**Biaxial strain in the (11-20) plane as a handle on the maximum zone-centre phonon frequency without LO shift of Si2Ge (P3m1)**

What we want is the biaxial strain in the (11-20) plane at which Si2Ge (P3m1) has a maximum zone-centre phonon frequency without LO shift of 493 cm⁻¹, give or take 1 cm⁻¹. To find it, we run PET-OMAD-S calculations in UPET. Before guessing, remember that the setting can only be -2.4, -1.6, -0.8 and 0 %, because those are the runs we are able to do.

We start at 0 % and get 480 cm⁻¹.

Look at where we started: an end of the range, and the value was already too low. Only one direction is left, so we go to -1.6 %, which gives 493 cm⁻¹.

So we are within the tolerance of the target and can stop here.